# Searching among crystals that contain magnesium for a crystal with a set Debye temperature

Goal: one of 13 crystals that contain magnesium with a Debye temperature of 550 K, within 10 K. Candidates are calculated singly with rigid-ion Morse in LAMMPS.

The mean atomic mass of all candidates is known beforehand. It is given in the following table.

```
candidate,mean atomic mass (u)
Mg2Zn2Ge3SnO12 (R3),35.40
MgZn3Ge4O12 (C2),35.15
Mg3ZnO4 (Pm-3m),25.29
MgZnSn4O10 (Amm2),45.28
MgTiO3 (R3c),24.03
MgCoO2 (R-3m),28.81
MgSc2O4 (R3m),25.46
SrMgO2 (Pnma),35.98
Mg4ZrSnO8 (F-43m),31.08
Mg2Zn2SiSnO8 (C2/m),32.44
MgZnGeO4 (I2_12_12_1),32.33
MgZnO2 (Cm),30.42
MgZnO2 (R-3m),30.42
```

In earlier results for crystals that contain magnesium, the Debye temperature mostly went down when the mean atomic mass went up. This guides the search. My first run is for MgZnO2 (R-3m), and the result is 697 K. That is too high, so I take a crystal with a higher mean atomic mass next: SrMgO2, whose mean atomic mass is 35.98 u. It gives 405 K. From the last two results, a linear estimate puts the target at a mean atomic mass of about 33.22 u. Among the remaining crystals, Mg2Zn2SiSnO8 is closest with 32.44 u. It gives 550 K. That matches the target of 550 K within the tolerance, and I stop after three runs.